Sought: a crystal among 13 crystals of space group R-3m with an elastic constant C44 of 10 GPa, to within 2 GPa. Calculations use PET-OMat-S in UPET, one candidate after another.

Each candidate's mean nearest-neighbour distance is known from earlier calculations and appears in the following table.

| candidate | mean nearest-neighbour distance (Å) |
|---|---|
| In2FeCu4Mo | 2.64 |
| LiVSe2 | 2.62 |
| Zn4CdFeAu2 | 2.66 |
| ZrFe6Ge4 | 2.50 |
| LaPd2Si | 2.69 |
| SnSb2Te2Se2 | 2.97 |
| Y2AlAg5 | 2.93 |
| Fe4Ni2Cu | 2.39 |
| LuTaP2Cl2 | 2.59 |
| Cu6Au | 2.55 |
| VCr4N5 | 2.05 |
| LiScTe2 | 2.96 |
| Co3Ge2S2 | 2.27 |

Among crystals of space group R-3m, a larger mean nearest-neighbour distance mostly goes with a lower elastic constant C44, according to earlier results. The choice of candidate follows this.

The search starts with In2FeCu4Mo, which gives 22 GPa.

That lies above the target. Choosing a larger mean nearest-neighbour distance leads to LaPd2Si, at 2.69 Å, which gives 11 GPa.

This crystal meets the target within the tolerance, which ends the search.